Among 14 aluminium-doped crystals, we look for one with a maximum gap near the Fermi level of 3.0 eV, to within 0.1 eV. Candidates are calculated one after another with PBEsol in GPAW. Before the search, the distance to the site's neighbours of each candidate is known from previous calculations, as listed below.

| candidate | crystal structure | defect | mean distance to neighbours (Å) |
|---|---|---|---|
| Si3PbC4 | P3m1 | Al-doped, cell of 32 atoms | 2.0072 |
| SrZn2P2 | P-3m1 | Al-doped, cell of 30 atoms | 2.4106 |
| Li2ZnCdP2 | R3m | Al-doped, +2% biaxial strain in the (0001) plane, cell of 24 atoms | 2.4826 |
| Zn2Cd2SeS3 | P3m1 | Al-doped, cell of 32 atoms | 2.3869 |
| Ge2SiN4 | Imma | Al-doped, cell of 28 atoms | 1.9773 |
| Cu2ZnSnS4 | I-4 | Al-doped, cell of 32 atoms | 2.2833 |
| Pb3SeS2 | P-3m1 | Al-doped, cell of 36 atoms | 2.5770 |
| SiGeO4 | Cmmm | Al-doped, cell of 24 atoms | 1.8869 |
| ZnCd2HgS4 | P3m1 | Al-doped, cell of 32 atoms | 2.3015 |
| CsCdF3 | cubic perovskite | Al-doped, cell of 35 atoms | 1.8591 |
| C | diamond | Al-doped, cell of 54 atoms | 1.7853 |
| In2HgSe4 | I-4 | Al-doped, cell of 35 atoms | 2.4256 |
| GaAs | wurtzite | Al-doped, cell of 36 atoms | 2.4585 |
| MgGeP2 | I-42d | Al-doped, cell of 32 atoms | 2.3535 |

The choice of candidate rests on a trend from earlier results for aluminium-doped crystals. Those with a larger distance to the site's neighbours mostly show a smaller maximum gap near the Fermi level.

For the first candidate, Al-doped Ge2SiN4, the result is 2.4 eV. Below the target: the next choice is Al-doped CsCdF3, with a smaller distance to the site's neighbours of 1.8591 Å, giving 3.2 eV. Linear estimate for the distance to the site's neighbours: about 1.8886 Å. The nearest remaining candidate, Al-doped SiGeO4 at 1.8869 Å, gives 3.0 eV. The match is within the tolerance, so the search over crystals is complete.